### Pressure and the lattice parameter a of W2Mo2SeS7 (P3m1)

At which pressure does the lattice parameter a of W2Mo2SeS7 (P3m1) reach 3.1762 Å, within 0.0009 Å? We answer this with rev-vdW-DF2 calculations in Quantum ESPRESSO 7.5. Only the settings 0, 0.5, 1, 1.5 and 2 GPa are available for runs.

A first run at 0 GPa yields 3.1857 Å. The value so far is too high. Since pressure usually shortens the lattice parameters, the next setting is 1 GPa, which gives 3.1768 Å. The result lies within the tolerance, and the search ends after two runs.